### Searching among crystals that contain carbon for a given elastic constant C11

Among 11 crystals that contain carbon, the search is for a crystal with an elastic constant C11 of 234.58 GPa, within 10.00 GPa, and the candidates are taken one by one and calculated with MACE-MPA-0 using MACE 0.3.16.

Previous calculations supply the formation energy of all candidates considered here, which are listed in the following table.

| candidate | structure | formation energy (eV/atom) |
|---|---|---|
| Mn3Zn2Cr3C2 | P4mm | -0.011 |
| GdB5C | P4mm | -0.375 |
| Ta4CN3 | P-3m1 | -0.905 |
| PrMn2Ge2C | P4/mmm | -0.389 |
| Li6SeC | P-6m2 | -0.261 |
| TaVCN | P3m1 | -0.565 |
| Ti3Nb3C4 | P-3m1 | -0.548 |
| TiNb2GeC4 | P3m1 | 0.070 |
| Ga2CO | R3m | -0.528 |
| HfTa3P2C2 | P3m1 | -0.593 |
| HfTiWC | P-6m2 | -0.300 |

Earlier results for crystals that contain carbon show that those with a higher formation energy mostly have a lower elastic constant C11, and this trend guides the choice of candidates. The first crystal calculated is GdB5C, which gives 413.39 GPa. The result is too high, so a candidate with a higher formation energy is needed, and TiNb2GeC4, at 0.070 eV/atom, gives 241.35 GPa. The search therefore ends with this crystal, which matches the target of 234.58 GPa after two runs.